**Searching crystals that contain calcium for a given bulk modulus**

Which of 11 crystals that contain calcium has a bulk modulus of 29.32 GPa, within 3.00 GPa? The bulk modulus is calculated with MACE-MPA-0 in MACE 0.3.16, one candidate at a time. Earlier calculations give the following values of mean nearest-neighbour distance for the candidates.

<table>
<tr><th>candidate</th><th>mean nearest-neighbour distance (Å)</th></tr>
<tr><td>CaGeBP (P4/nmm)</td><td>2.23</td></tr>
<tr><td>CaMn2Se4 (spinel)</td><td>2.64</td></tr>
<tr><td>Ca3Cu3SbAsP (P-6)</td><td>2.75</td></tr>
<tr><td>Cs4CaPb3Br12 (Im-3m)</td><td>3.21</td></tr>
<tr><td>Ca3GeS (Pnma)</td><td>2.81</td></tr>
<tr><td>CaY (CsCl type)</td><td>3.62</td></tr>
<tr><td>CaCu3Os4O12 (Im-3)</td><td>2.02</td></tr>
<tr><td>CaGa5 (F-43m)</td><td>2.94</td></tr>
<tr><td>CaRu2AsP (I4mm)</td><td>2.52</td></tr>
<tr><td>CaMg4Mn (P-6m2)</td><td>3.00</td></tr>
<tr><td>CaCd2C3N6 (C2/m)</td><td>1.53</td></tr>
</table>

For crystals that contain calcium, earlier results suggest that a larger mean nearest-neighbour distance usually comes with a lower bulk modulus, so the choice follows that trend.

We start with Ca3GeS, which gives 39.50 GPa. Since the value exceeds the target, we turn to a crystal with a larger mean nearest-neighbour distance, CaGa5 (2.94 Å). Its result is 40.70 GPa. The rule of thumb fails for CaGa5, whose result moved away from the target. The mean nearest-neighbour distance is a guide, not a complete description, and further candidates are needed. A candidate with a larger mean nearest-neighbour distance should bring the value down. The next one is CaMg4Mn, whose mean nearest-neighbour distance is 3.00 Å, and it gives 30.04 GPa. CaMg4Mn meets the target with 30.04 GPa, after three runs.